### Tuning the mean nearest-neighbour distance of SnPb2S3 (Immm) by biaxial strain in the (001) plane

The target is a mean nearest-neighbour distance of 2.9832 Å for SnPb2S3 (Immm), with an accepted deviation of 0.0010 Å. The required biaxial strain in the (001) plane is found from a series of PBE calculations in CP2K 2026.2. The available settings are limited to 0, +1.5, +3 and +4.5 %, and no runs are possible at other values.

The search is started at 0 %, where 2.9651 Å is found.

So far the result is too low. It is known that stretching a crystal usually moves its atoms apart. The search is therefore moved to +3 %, and 2.9825 Å is obtained. This is within the tolerance around the target of 2.9832 Å, and the search is ended after two runs.